Which of these 11 films that contain tantalum has an ionisation energy of 5.015 eV, to within 0.100 eV? We work through them one at a time with PBE in VASP. For each candidate, the mean nearest-neighbour distance is known from earlier calculations and is given in the following table.

```
candidate       crystal structure    film  mean nearest-neighbour distance (Å)
Ta3N5(001)                   Cmcm  15.5 Å                                1.978
LaTaO4(010)                Cmc2_1  15.0 Å                                2.035
TaAlO4(001)                  P2/c   7.4 Å                                1.877
TaCoSb(110)          half-Heusler   8.4 Å                                2.482
TaNbAsP(010)                 Imm2   3.4 Å                                2.458
LuTaO4(001)                  P2/c  10.5 Å                                1.952
TaInS2O2(100)                Cmmm   6.8 Å                                2.077
Ta2Nb3N5(100)                  C2   5.2 Å                                2.077
Ta2AsP(010)                  Imm2   3.4 Å                                2.463
Li2TaNbO6(010)               Amm2   6.6 Å                                1.878
K2TaAgS4(010)                Fddd   6.8 Å                                2.536
```

Among films that contain tantalum, a larger mean nearest-neighbour distance mostly goes with a lower ionisation energy, according to earlier results. This tells us where to look first.

We begin with LuTaO4(001) and obtain 6.553 eV. The result is above the target. We move to a larger mean nearest-neighbour distance and pick TaInS2O2(100) (2.077 Å), which gives 7.248 eV. The result for TaInS2O2(100) moved away from the target, against the rule of thumb, so the mean nearest-neighbour distance is not all that counts. We carry on with the search. To bring the value down we choose a larger mean nearest-neighbour distance: K2TaAgS4(010) has 2.536 Å and gives 4.963 eV. That meets the target of 5.015 eV within the tolerance, and the search stops here.